I look for the pressure that gives NbBiC2 (P6_3mc) a band gap of 0.542 eV, within 0.008 eV. Method: r2SCAN+D3(BJ)-ATM, run in the unnamed code. My choice is limited to 0, 0.5, 1 and 2 GPa.

The first run, at 0 GPa, gives 0.588 eV.

I started at one end of the available settings and the value was too high. Every remaining setting lies on one side. With 0.5 GPa the value is 0.543 eV. This is close enough to 0.542 eV. The search ends after two runs.